For WMo2Se2S4 (P3m1), the question is which strain along [1-100] under uniaxial stress gives a band gap of 0.45 eV within 0.01 eV. Each run is a rev-vdW-DF2 calculation in VASP 6.6.1. The entries for this crystal cover 0, +0.75, +1.5 and +2.25 % and no other settings.

A first calculation at 0 % yields 0.57 eV. Because the first run, at the end of the range, gave too high a value, all remaining candidates lie on one side. The next is +1.5 %, with a result of 0.45 eV. The result lies within the tolerance, and the search stops here.